Goal: find the biaxial strain in the (0001) plane at which MnFeGe (P6_3/mmc) has a mean nearest-neighbour distance of 2.3714 Å (±0.0010 Å). All runs used LDA in VASP 6.6.1. Runs are only available at -1, -0.5, 0, +0.5 and +1 %.

I started at 0 % and got 2.3601 Å.

Since stretching a crystal usually moves its atoms apart and the value so far is too low, +1 % is the next setting to try. It gives 2.3713 Å.

Close enough to 2.3714 Å, so that ends the search after two runs.